The goal is to find, among 10 crystals that contain nitrogen, one with an effective hole mass of 0.599 mₑ ± 0.020 mₑ. Each candidate is calculated with LDA in the unnamed code. The band gap of each candidate is known from earlier calculations:

```
candidate  structure  band gap (eV)
Sc3GaInN5        R3m            1.0
Y3GaInN5         R3m            1.2
Sc3In2N5        R-3m            1.1
YSc2Ga2N5       Imm2            0.7
Lu3GaInN5        R3m            1.0
Si2GeN4           P1            3.9
GaInN2         P-3m1            0.6
InAlN2         P-3m1            1.3
B2PN              Cm            1.1
Y2ScAl3N6       C2/m            0.6
```

The choice of candidate follows a trend seen in earlier results for crystals that contain nitrogen: a larger band gap mostly comes with a larger effective hole mass.

For InAlN2, the first candidate, the calculated effective hole mass is 0.943 mₑ. That is too high, so a crystal with a smaller band gap comes next: GaInN2, with a band gap of 0.6 eV. It gives 0.611 mₑ. It is the crystal that was looked for, found after two runs.